**Finding the right share of Si replaced by Ge for a chosen mean nearest-neighbour distance in SiSnC2 (R3m)**

The question here is which share of Si replaced by Ge brings the mean nearest-neighbour distance of SiSnC2 (R3m) to 1.9923 Å, within 0.0040 Å. We answer it with PBE calculations in VASP 6.6.1. Results can be obtained for 0, 33.3, 66.7 and 100 % and nothing in between.

A first calculation at 33.3 % yields 1.9747 Å.
Since the result falls short and one run says nothing about the direction, we try 66.7 %, which gives 1.9933 Å.
That is close enough, and the search ends.